Our task is to find the biaxial strain in the (100) plane that brings the in-plane stress of Al3InPd2 (Fmm2) to 1.57 GPa, within 0.30 GPa. Each trial is a calculation with PBEsol, run in GPAW 26.7.0. Runs can only be made at -2, -1, +1 and +2 %.

A first calculation at +2 % gives 3.62 GPa. Here the result is too high. Since more stretching needs more tensile stress, we can tell where to look rather than guess. The next run uses −1 %, and it yields −1.39 GPa. The last two runs define a straight line. It meets the target at about +0.8 %, so we take the nearest setting, +1 %. The result is 1.69 GPa. We are now within the tolerance, and the search is complete.